Our goal was a mean nearest-neighbour distance of 2.675 Å, within 0.002 Å, for Cd2TeSe (R3m). The question was which biaxial strain in the (0001) plane gave this, and we found out by calculation with bond-order in LAMMPS 22 Jul 2025. We restricted ourselves to 0, +1, +2 and +3 %, because no calculations could be carried out at any other setting.

At 0 %, the first calculation gave 2.662 Å.

We were too low at this stage. Since stretching a crystal usually moves its atoms apart, we moved to +1 %, on the side that should correct this. That run gave 2.670 Å.

A straight line through the last two runs reached the target at about +1.6 %. The nearest setting available was +2 %, which gave 2.678 Å.

We had run out of settings to try. The two neighbouring settings +1 % and +2 % bracketed the target of 2.675 Å, yet both missed the tolerance. Of the two, +2 % came closer, giving 2.678 Å. A linear estimate between them put the target at roughly +1.6 %.